Among 14 crystals that contain aluminium, we look for a band gap of 1.27 eV within 0.07 eV, computing each candidate with PBEsol+D3 in GPAW. The structures come from a prior relaxation with r2SCAN.

We start from the mean atomic mass, which is known for all candidates:

```
candidate           mean atomic mass (u)
Al5Cu4Ag (C2/m)                    49.70
AlN (wurtzite)                     20.49
InAlSb2 (R3m)                      96.33
AlCuAg2 (P2/m)                     76.57
AlSb (zinc blende)                 74.37
GaAlAs2 (R3m)                      61.64
AlGa3P4 (Cm)                       45.01
AlGaIn2BSb5 (C2)                   94.60
Al6AsN5 (Cm)                       25.57
Al3GaSb3P (Pm)                     68.37
AlP (wurtzite)                     28.98
Al3InP4 (Amm2)                     39.96
AlGa2InSb4 (P3m1)                  96.04
Al3SbAs2 (C222_1)                  58.76
```

Among crystals that contain aluminium, a higher mean atomic mass has mostly gone together with a smaller band gap in earlier results, and the search makes use of this. The first candidate is Al5Cu4Ag, and its band gap comes out as 0.00 eV. The result lies below the target. We move to a lower mean atomic mass and choose AlN (20.49 u), which yields 4.19 eV. The last two results define a line that meets the target at a mean atomic mass of roughly 40.85 u. We choose Al3InP4, with 39.96 u, and get 1.30 eV. The result lies within the tolerance. We take this crystal as the answer and end the search.